# Determination of the pressure that yields a target minimum direct gap in GeN2 (Pa-3)

We determine the pressure at which the minimum direct gap of GeN2 (Pa-3) reaches 5.61 eV to within 0.05 eV, using DD-r2SCANH calculations performed with VASP 6.6.1. Prior to these calculations, all structures had been relaxed using r2SCAN. The available runs are restricted to settings of 0, 5, 10, 15 and 20 GPa.

The first run, at 0 GPa, gives 4.60 eV. A result that is too low at the outermost setting leaves only one direction open. The subsequent run therefore used 10 GPa, for which the value was 5.12 eV. From a linear estimate through the last two points, the target is expected near 19.4 GPa. We therefore run at 20 GPa, the closest available setting, and obtain 5.58 eV. This meets the target: at 20 GPa, the value is 5.58 eV, after three runs in total.